At which strain along [0001] under uniaxial stress does GaBSbP (P3m1) have a longitudinal speed of sound of 6.024 km/s, within 0.006 km/s? We answer this question with PBEsol calculations in Quantum ESPRESSO. The calculations are possible at -4.5, -3, -1.5 and 0 % and at no other setting.

The search starts at 0 %, where the result is 5.925 km/s. I start at one end of the range, and the result falls short. This leaves settings on one side only. With −1.5 %, the value becomes 5.981 km/s. The last two runs suggest, by a straight line, that the target lies at about −2.7 %. We therefore run at −3 %, the closest available choice, and get 6.021 km/s. This meets the target of 6.024 km/s within the tolerance, and the search finishes after three runs.

To keep track of the steps, the table below sets out every run in the order in which it happens.

```json
[
  {"strain (%)": 0, "longitudinal speed of sound (km/s)": 5.925},
  {"strain (%)": -1.5, "longitudinal speed of sound (km/s)": 5.981},
  {"strain (%)": -3, "longitudinal speed of sound (km/s)": 6.021}
]
```